**The pressure at which Si7Ge3 (Imm2) reaches a target lattice parameter b**

At which pressure does the lattice parameter b of Si7Ge3 (Imm2) come to 3.84 Å, within 0.01 Å? Calculations with PET-MAD-S 1.6, run in UPET 0.3.1, are used to find out. Calculations are available only at 0, 2, 4 and 6 GPa.

The initial calculation, at 0 GPa, returns 3.89 Å. At this stage the result is too high. It is known that pressure usually shortens the lattice parameters, so the search moved to 2 GPa, which gave 3.86 Å. A straight line through the last two runs reaches the target at about 3.3 GPa. The nearest available setting is 4 GPa, which gives 3.84 Å. The run at 4 GPa gives 3.84 Å, which meets the target of 3.84 Å. This took three runs in all.